For Cd3PbSe2S2 (Cm), the biaxial strain in the (100) plane is varied until the strain normal to the plane reaches 1.11 % within 0.04 %. All runs use PBEsol in VASP. Runs are available only at the following settings: -2, -1, +1 and +2 %.

The initial run is made at +2 % and gives -2.58 %.

The result is too low, and because a crystal that is stretched in a plane usually gets thinner across it, the search moves to +1 %. This run gives -1.19 %.

The linear estimate from the last two runs is about -0.7 %. The run at -1 %, the closest available setting, gives 1.04 %.

The last step was in the right direction but short of the target. The run at -2 % yields 1.24 %.

Between -2 % and -1 % the result passes the target of 1.11 %, but both values stay outside the tolerance and no further setting is available. The best result is 1.04 %, at -1 %. A straight line through the two results reaches the target at about -1.4 %.